Which of these 10 crystals of space group Cmmm has a Drude plasma energy of 4.869 eV, within 0.100 eV? Each candidate is calculated in turn, with PBEsol in the unnamed plane-wave code. Each candidate has a known volume per atom from earlier work. The values are these:

```
candidate	volume per atom (Å³)
V5Si	12.760
NbMoSi4	13.857
RuW	14.582
V5Ir	12.991
In3Ni2Cu	17.117
NbCo2Mo	13.005
CuAu3	15.805
IrRuO4	10.393
In3Ni2Ag	18.368
In3Ni2Au	18.395
```

The choice rests on earlier results for crystals of space group Cmmm. In these, the volume per atom and the Drude plasma energy mostly rise together. The search begins with In3Ni2Cu, whose Drude plasma energy is 5.504 eV. Since the result is too high, the next candidate has a smaller volume per atom. This is CuAu3, with 15.805 Å³. Its result: 8.268 eV. With CuAu3 the result got worse, not better. So the volume per atom is not the whole story. The search continues. Since the result is too high, the next candidate has a smaller volume per atom. This is IrRuO4, with 10.393 Å³. Its result: 3.480 eV. Draw a straight line through the last two results. The target falls at a volume per atom of roughly 11.963 Å³. Next: V5Si, with 12.760 Å³. It gives 3.379 eV. The result for V5Si moved away from the target. This goes against the rule of thumb. So the volume per atom is not all that counts. The search goes on. Since the result is too low, the next candidate has a larger volume per atom. This is RuW, with 14.582 Å³. Its result: 4.893 eV. The tolerance is met, so this is the crystal we wanted.